One candidate at a time, PET-OMat-S calculations in UPET give the mean nearest-neighbour distance of 11 crystals that contain manganese until one reaches 2.7860 Å, within 0.0200 Å. For all candidates, the mean atomic mass is available beforehand:

<table>
<tr><th>candidate</th><th>mean atomic mass (u)</th></tr>
<tr><td>MnGa2GeO6 (P-6m2)</td><td>36.3</td></tr>
<tr><td>Mn2Bi2Se2O3 (I4/mmm)</td><td>81.5</td></tr>
<tr><td>LaMn2Si2 (I4/mmm)</td><td>61.0</td></tr>
<tr><td>MnHg3 (P4/mmm)</td><td>164.2</td></tr>
<tr><td>VMnBi2 (P-3m1)</td><td>131.0</td></tr>
<tr><td>MnFeGe2 (P2_1)</td><td>64.0</td></tr>
<tr><td>HfMn6Ge6 (P6/mmm)</td><td>72.6</td></tr>
<tr><td>KMnSe2 (R3m)</td><td>63.0</td></tr>
<tr><td>MnFeCo6Si8 (R3)</td><td>43.1</td></tr>
<tr><td>Ba2Mn2Sb2O (P6_3/mmc)</td><td>92.0</td></tr>
<tr><td>MnCuTe2 (P4/mmm)</td><td>93.4</td></tr>
</table>

Among crystals that contain manganese, those with a higher mean atomic mass mostly have a larger mean nearest-neighbour distance, according to earlier results. The choice follows that.

MnFeGe2 comes first, with a mean nearest-neighbour distance of 2.3925 Å. To bring the value up, the next candidate has a higher mean atomic mass: MnCuTe2 (93.4 u). It returns 2.7990 Å. Done in two runs: this crystal is the one that was looked for.